# Choice of pressure to reach a specified minimum direct gap for H4C9N2O (C2/m)

For H4C9N2O (C2/m), the pressure is sought at which the minimum direct gap equals 1.202 eV within 0.010 eV. The search uses rVV10 as implemented in VASP. The set of permitted settings is limited to 0, 2, 4 and 6 GPa, and any run must use one of these.

A first calculation at 0 GPa returns 1.450 eV. The first run was made at one end of the range of settings, and its value came out too high. Only settings on one side of it therefore remain, so 4 GPa was run next, giving 1.258 eV. A straight line through the last two runs reaches the target at about 5.2 GPa. The nearest available setting is 6 GPa, which gives 1.202 eV. The result is within tolerance, which concludes the search.

A summary of the runs, in the order in which they were undertaken, is given in the following table.

```json
[
  {"pressure (GPa)": 0, "minimum direct gap (eV)": 1.450},
  {"pressure (GPa)": 4, "minimum direct gap (eV)": 1.258},
  {"pressure (GPa)": 6, "minimum direct gap (eV)": 1.202}
]
```